Searching crystals of space group P-1 that contain oxygen for a target Young's modulus

Aim of this experiment: find, among 8 crystals of space group P-1 that contain oxygen, one with a Young's modulus of 225 GPa (tolerance 8 GPa). Method: PET-OMAD-S in UPET, one candidate after the other.

The following table gives, for each candidate, the mean nearest-neighbour distance as found in earlier calculations.

| candidate | mean nearest-neighbour distance (Å) |
|---|---|
| ScV2GaO8 | 1.80 |
| HfWO4 | 2.04 |
| Ta2NbWO8 | 2.00 |
| V2GaBiO8 | 1.81 |
| TaNb2WO8 | 1.99 |
| V4AgBiO12 | 1.77 |
| Na2Co4CuAgO8 | 1.97 |
| MgWH2O5 | 1.54 |

For crystals of space group P-1 that contain oxygen, earlier results indicate that the Young's modulus is mostly higher when the mean nearest-neighbour distance is larger. The next candidate is chosen with this in mind.

We start with Ta2NbWO8 and obtain a Young's modulus of 283 GPa.

The value exceeds the target. A candidate with a smaller mean nearest-neighbour distance is Na2Co4CuAgO8 (1.97 Å), and its result is 124 GPa.

Linear estimate from the last two points: a mean nearest-neighbour distance of about 1.99 Å. The closest remaining candidate is TaNb2WO8, at 1.99 Å, and it yields 276 GPa.

At this point the protocol stops. The rule we followed, together with the results collected so far, places the mean nearest-neighbour distance of the wanted crystal between 1.97 Å and 1.99 Å. No candidate that remains untried has a mean nearest-neighbour distance in that interval. The nearest value we obtained was 276 GPa, for TaNb2WO8.